This search finds the shear strain between [110] and [001] for which AlAs (zinc blende) reaches a minimum direct gap of 1.613 eV, with a tolerance of 0.020 eV. Runs use RPBE in GPAW. The answer must come from runs at 0, +2.25, +4.5 and +6.75 %, since these are the only settings that can be computed.

Starting at 0 % gives 1.705 eV.

The first run already used a setting at the end of the range, and its value came out too high. That leaves only the settings on one side of it, so the next run uses +2.25 %. It gives 1.609 eV.

This is close enough to 1.613 eV. The search is complete.